### Finding the biaxial strain in the (0001) plane at which ScAlGa2O6 (R3) reaches a target strain normal to the plane

The aim is to find the biaxial strain in the (0001) plane at which ScAlGa2O6 (R3) has a strain normal to the plane of -1.96 %, within 0.20 %. Each run is a PBE calculation in VASP 6.6.1. Only the settings -3, -1.5, +1.5 and +3 % are available for runs.

The first run, at -3 %, gives 2.26 %. The search moves to +1.5 %, because the value is too high and a crystal that is stretched in a plane usually gets thinner across it. At +1.5 % the result is -1.05 %.

The last two results, joined by a straight line, reach the target at about +2.7 %. At +3 %, the nearest available setting, the result is -2.05 %. This is within the tolerance, and the search ends after three runs.